Which of these 12 films that contain aluminium reaches an electron affinity of 2.811 eV? A miss of up to 0.070 eV is allowed. We compute the electron affinity of one candidate after another, using HSE03 in VASP. Before these calculations, each crystal structure had been relaxed with PBE. From earlier calculations we have the band gap of all candidates. The table lists them.

```
candidate          crystal structure                    film  band gap (eV)
Al2In2SbP3(11-20)                  –  8 Å, Sb at the surface          1.803
Sc2Al3GaN6(100)                 C2/m                  13.6 Å          1.527
Al2In3As4P(010)                   Cm                   4.2 Å          2.276
AlInSbAs(11-20)                  R3m                   6.6 Å          0.723
Al2In2AsP3(11-20)                  –  8 Å, As at the surface          1.935
Al2In2P3N(11-20)                   –   8 Å, N at the surface          1.377
Al5As2P3(11-20)                  R3m                   4.0 Å          2.664
AlN(110)                 zinc blende                   9.3 Å          3.538
AlIn2Sb2As(11-20)               P3m1                   9.0 Å          1.285
AlAs(10-10)                 wurtzite                  10.5 Å          2.089
Al5As4P(11-20)                   R3m                   6.0 Å          0.774
AlBN2(11-20)                     R3m                   7.2 Å          2.764
```

Earlier work on films that contain aluminium helps here. In those crystals, the electron affinity mostly falls as the band gap rises. So we pick candidates accordingly.

Start with Al2In2AsP3(11-20). The calculated electron affinity is 3.774 eV. That is too high. So we pick a crystal with a larger band gap: AlN(110), whose band gap is 3.538 eV. It gives 2.851 eV. This crystal meets the target of 2.811 eV. The search is complete.